# Matching a wanted shear modulus across crystals of space group I4/mmm

Target: a shear modulus of 87 GPa within 5 GPa, among 11 crystals of space group I4/mmm. Each candidate is calculated in turn with PBE in VASP.

From previous calculations, the candidates have the following mean nearest-neighbour distances:

\begin{tabular}{lr}
\hline
candidate & mean nearest-neighbour distance (Å) \\
\hline
Cs2Ca2BrCl5 & 2.9742 \\
Sc2GaN3 & 2.1749 \\
Mg5Zn2O7 & 2.1249 \\
Mn2NiPt & 2.6381 \\
FeCo4 & 2.4627 \\
CsRb3H2Br2 & 3.3779 \\
TiMo2 & 2.7065 \\
Zr3CN2 & 2.3034 \\
Cs2Ca2Br5Cl & 3.0661 \\
Ba4ZrHfSn2O12 & 2.2656 \\
CsRb3I2Br2 & 3.6340 \\
\hline
\end{tabular}

In earlier results for crystals of space group I4/mmm, mean nearest-neighbour distances and shear moduli mostly move in opposite directions: a larger mean nearest-neighbour distance usually means a lower shear modulus. This guides the choice. CsRb3I2Br2 first. Its shear modulus comes out as 5 GPa. Below the target, so a smaller mean nearest-neighbour distance is tried next. Cs2Ca2BrCl5, at 2.9742 Å, gives 13 GPa. Since the target is undershot, the next candidate is Zr3CN2, whose mean nearest-neighbour distance is smaller at 2.3034 Å, and it returns 164 GPa. Linear estimate for mean nearest-neighbour distance: about 2.6455 Å. Next Mn2NiPt, the nearest remaining at 2.6381 Å: 54 GPa. Linear estimate: mean nearest-neighbour distance of about 2.5377 Å. Closest remaining candidate FeCo4 (2.4627 Å) gives 85 GPa. This crystal is the one looked for, and the search ends here.